Using VASP with r2SCAN, we screen 12 crystals that contain niobium one by one for a formation energy of -0.69 eV/atom within 0.08 eV/atom. From earlier calculations, the candidates have the following mean nearest-neighbour distances:

| candidate | structure | mean nearest-neighbour distance (Å) |
|---|---|---|
| Nb3RuO8 | R-3 | 2.05 |
| HfTaNb2C4 | Cmmm | 2.24 |
| LaTiTaNbO8 | P2 | 1.96 |
| Nb2CN | Amm2 | 2.23 |
| TiNbC | P3m1 | 2.16 |
| TaNbSb2 | Imm2 | 2.79 |
| Ta3Nb3C2S4 | P-3m1 | 2.39 |
| LiNbSO | C2/m | 2.19 |
| NbW | CsCl type | 2.80 |
| TiTaNbN3 | C2/m | 2.14 |
| Nb6AsC5 | P-31m | 2.26 |
| Nb6PbS16 | Amm2 | 2.38 |

Earlier results show that crystals that contain niobium with a larger mean nearest-neighbour distance mostly have a higher formation energy. The selection follows this trend.

1. For TiTaNbN3, the first candidate, the formation energy is -1.41 eV/atom.
2. Since the value lies below the target, we turn to Ta3Nb3C2S4, whose mean nearest-neighbour distance is larger at 2.39 Å. It gives -0.64 eV/atom.

The search stops here: this is the crystal sought.